# Which strain along [001] under uniaxial stress gives Ba2ZrTiO6 (P4/mmm) the density we want

The question here is at which strain along [001] under uniaxial stress the density of Ba2ZrTiO6 (P4/mmm) reaches 5.98 g/cm³, within 0.01 g/cm³. We answer it with PBE calculations in Quantum ESPRESSO. Only a fixed set of settings is available for runs, namely -1, 0, +1 and +2 %.

The first result, at 0 %, is 6.01 g/cm³. So far the result is too high. The physics helps here: stretching a crystal usually lowers its density. Following that, we go to +2 %, which gives 5.95 g/cm³. A linear estimate based on the last two runs lands at about +1.0 %. The run at the nearest setting, +1 %, gives 5.98 g/cm³. This is close enough to 5.98 g/cm³: +1 % gives 5.98 g/cm³. That makes three runs altogether.